We seek the share of Se replaced by S at which WMoSe4 (single layer) has a lattice parameter b of 5.719 Å, to within 0.010 Å. The answer comes from PBE calculations run in Quantum ESPRESSO 7.5. Calculations are available only at 0, 25, 50, 75 and 100 %.

The initial run is made at 0 % and gives 5.749 Å.
The first run used an extreme setting, and its value was too high. Only settings on one side therefore remain. The next run uses 50 %. It gives 5.618 Å.
One result at 0 % and one at 50 % lie on either side of the target. An intermediate run at 25 % gives 5.685 Å.
The settings 0 % and 25 % are neighbours, and their results enclose the target of 5.719 Å. Both fall outside the tolerance. Of the two, 0 % is closer, with 5.749 Å. The target would be reached at about 12 % on a straight line between them.

For reference, the runs are listed below. The order follows the sequence of the calculations.

\begin{tabular}{lr}
\hline
share replaced (\%) & b (Å) \\
\hline
0 & 5.749 \\
50 & 5.618 \\
25 & 5.685 \\
\hline
\end{tabular}